For Ga4InSb3P2 (R3m), which biaxial strain in the (0001) plane gives a mean nearest-neighbour distance of 2.510 Å, within 0.002 Å? Each run is a PET-OMat-S calculation in UPET. The calculations can be done at -1.5, -0.75, 0, +0.75 and +1.5 % and at no other setting.

Start at 0 %. Result: 2.526 Å. Because stretching a crystal usually moves its atoms apart and the current value is too high, the next setting to try is -0.75 %. This yields 2.518 Å.

The last two runs define a straight line. It hits the target near -1.50 %. The run at -1.5 %, the nearest setting, gives 2.510 Å. This lies within the tolerance. The search ends.